Setting the mean nearest-neighbour distance of InP (zinc blende) by adjusting the share of P replaced by As

Using Quantum ESPRESSO 7.5 at the PBE level, I search for the share of P replaced by As that brings the mean nearest-neighbour distance of InP (zinc blende) to 2.580 Å, with a tolerance of 0.005 Å. The settings available to me were 0, 25, 50, 75 and 100 %, and I have no results in between.

At 100 %, the first calculation yields 2.680 Å. My first result, obtained at one limit of the settings, exceeded the target. With only one direction left to explore, I ran 50 % next and obtained 2.615 Å. A linear estimate from the last two points gives about 23 %. I therefore run at 25 %, the nearest available setting, and get 2.596 Å. Drawing a straight line through the two most recent results, I place the target at about 4 %. The calculation at 0 %, the closest setting available, yields 2.578 Å. This matches the target of 2.580 Å within the tolerance, so I stopped the search after four runs.